The aim was to find the biaxial strain in the (11-20) plane at which Ru (hcp) attained a mean nearest-neighbour distance of 2.5766 Å within 0.0040 Å. Calculations were performed with PBEsol in VASP 6.6.1. Only the settings -3.6, -2.4, -1.2 and 0 % were available for the calculations.

At 0 %, the initial run resulted in 2.6297 Å. Because stretching a crystal usually moves its atoms apart and the last result was too high, the search proceeded to −2.4 %. This run gave 2.5761 Å. This met the target of 2.5766 Å within the tolerance, completing the search after two runs.